**Searching crystals of space group P4/mmm that contain sulfur for a target formation energy**

I searched 15 crystals of space group P4/mmm that contain sulfur for a formation energy of -0.761 eV/atom, allowing 0.030 eV/atom either way, calculating one candidate at a time with SevenNet-l3i5 in SevenNet 0.13.0.

Each candidate's mean nearest-neighbour distance is known from earlier calculations and is given in the following table.

| candidate | mean nearest-neighbour distance (Å) |
|---|---|
| Ti2SnPbS6 | 2.571 |
| LaAlGa2S6 | 2.579 |
| CaRuSO2 | 2.205 |
| Sn2SeS | 2.975 |
| Mg3Ag2P2S | 2.618 |
| Pb2SeS | 3.056 |
| Pb4Se3S | 3.051 |
| SnPb3Te3S | 3.106 |
| SnPbSO2 | 2.335 |
| Ca2ZnCdS4 | 2.774 |
| BaCaW2S6 | 2.574 |
| Mg4Te2SeS | 2.749 |
| Mg6TeSe2S3 | 2.657 |
| Sn2Pb2TeSe2S | 2.996 |
| MgPbSeS | 2.885 |

Among crystals of space group P4/mmm that contain sulfur, the earlier calculations mostly pair a larger mean nearest-neighbour distance with a higher formation energy. I applied this rule only to crystals of space group P4/mmm that contain sulfur when choosing the next candidate.

The first candidate was Ca2ZnCdS4. Its formation energy came out as -1.271 eV/atom. The value lies below the target, so I went on to SnPb3Te3S, whose mean nearest-neighbour distance is larger (3.106 Å). It gave -0.387 eV/atom. A straight line through the last two results puts the target at a mean nearest-neighbour distance of about 2.966 Å. Of the candidates left, Sn2SeS comes nearest with 2.975 Å, and it gave -0.411 eV/atom. Since the result was too high, the next candidate needed a smaller mean nearest-neighbour distance. I chose MgPbSeS, with 2.885 Å, and got -0.769 eV/atom. That matches the target of -0.761 eV/atom within the tolerance, which makes this crystal the one sought. The search took four runs.